Locating a desired value of band gap among crystals that contain gallium

To find which of 12 crystals that contain gallium reaches a band gap of 3.62 eV to within 0.10 eV, candidates were calculated in turn using r2SCAN+D3(BJ) as implemented in the unnamed plane-wave code. The formation energy of each candidate is known from earlier calculations and is listed in the following table.

\begin{tabular}{lrr}
\hline
candidate & structure & formation energy (eV/atom) \\
\hline
Al3GaIn4S12 & R3 & -0.975 \\
AlGa2BAs4 & Pmm2 & 0.249 \\
GaInCu2O4 & P-3m1 & -1.368 \\
Ga4GeSb2Te & I-42m & -0.215 \\
Al3GaIn4O12 & R3 & -2.414 \\
Zr3TiAl3Ga & Pm & -0.492 \\
Al3GaTe10 & P1 & -0.355 \\
Ga4Se3S & P3m1 & -0.713 \\
Ga3InSe4 & P3m1 & -0.659 \\
Ga2CdAs2 & Cmmm & 0.129 \\
AlGa2In3Sb6 & Cm & -0.188 \\
Sc3Zn2GaO8 & R-3m & -2.905 \\
\hline
\end{tabular}

In earlier results for crystals that contain gallium, the band gap mostly falls as the formation energy rises, and this relation guided which candidate came next. For AlGa2BAs4, the first crystal calculated, the band gap is 0.60 eV. The result lies below the target, and the search moves to a lower formation energy. For Al3GaIn4O12 (-2.414 eV/atom) the calculation yields 3.07 eV. Since the value falls short of the target, the next candidate is Sc3Zn2GaO8, whose formation energy is lower at -2.905 eV/atom. Its result is 3.67 eV. Its result meets the target of 3.62 eV within the tolerance, which identifies it as the crystal sought.